Which biaxial strain in the (10-10) plane gives SrGaSiH (P3m1) a density of 4.31 g/cm³, within 0.02 g/cm³? Runs with PBEsol in GPAW settle it. You can run the calculation at -2.4, -1.2, 0, +1.2 and +2.4 %, but at no other setting.

At +1.2 %, the first result is 4.16 g/cm³.
So far the result is too low, and stretching a crystal usually lowers its density. The search therefore moves to -1.2 % and obtains 4.31 g/cm³.
That meets the target 4.31 g/cm³ within the tolerance. Search complete after two runs.